### Step by step: matching a target band gap among films that contain lithium

Which of these 9 films that contain lithium has a band gap of 1.13 eV, to within 0.09 eV? To find out, we calculate the band gap for one candidate at a time, using PBEsol in Quantum ESPRESSO 7.5. The table below lists the mean nearest-neighbour distance of each candidate, known from earlier calculations.

```
candidate        crystal structure                     film  mean nearest-neighbour distance (Å)
Na2LiN3O6(010)                Imm2                   10.3 Å                                1.520
LiSc(0001)                       –  10 Å, Sc at the surface                                3.053
Li2GaPd(110)                 F-43m                   10.6 Å                                2.532
LiMgN(101)                       –  12 Å, Li at the surface                                2.086
LiZr(100)                   P4/nmm                    9.0 Å                                2.930
Li4NiPdAs4(100)               C2/m                    6.3 Å                                2.516
Na3LiO2(111)                     –  13 Å, Li at the surface                                2.370
Li5AlO4(010)                  Pmmn                   12.8 Å                                1.832
Li3Mg4CuN4(101)                  –  12 Å, Cu at the surface                                1.991
```

Among films that contain lithium, a larger mean nearest-neighbour distance mostly goes together with a smaller band gap, as earlier results show. This gives us a useful hint for choosing the next candidate.

1. We start with Na2LiN3O6(010), whose band gap comes out as 2.35 eV.
2. Since the value exceeds the target, the next candidate should have a larger mean nearest-neighbour distance. The calculation for Li3Mg4CuN4(101), whose mean nearest-neighbour distance is 1.991 Å, gives 1.17 eV.

This lies close enough to 1.13 eV, so the search ends with this crystal after two runs.